Selection of crystals of space group R-3m by minimum direct gap

Which of 11 crystals of space group R-3m has a minimum direct gap of 0.781 eV, within 0.100 eV? The minimum direct gap is calculated for one candidate at a time with HSE06 in PySCF 2.15.1. The crystal structures were relaxed beforehand with PBEsol.

The mean atomic mass of each candidate is already known:

\begin{tabular}{lr}
\hline
candidate & mean atomic mass (u) \\
\hline
SnPbTe2 & 145 \\
CsLaS2 & 84 \\
TlBiS2 & 119 \\
KLaS2 & 61 \\
GeSnTe2 & 112 \\
CsBiSe2 & 125 \\
CsLaCl4 & 69 \\
Pb2SeS & 131 \\
TlBiTe2 & 167 \\
BaPbS2 & 102 \\
RbLaS2 & 72 \\
\hline
\end{tabular}

Earlier results for crystals of space group R-3m show that those with a higher mean atomic mass mostly have a smaller minimum direct gap, which guides the choice of candidates. The first candidate, SnPbTe2, gives a minimum direct gap of 0.613 eV. Too low, so the search turns to a lower mean atomic mass, choosing Pb2SeS (131 u), which gives 0.748 eV. It is thus the crystal sought, found after two runs.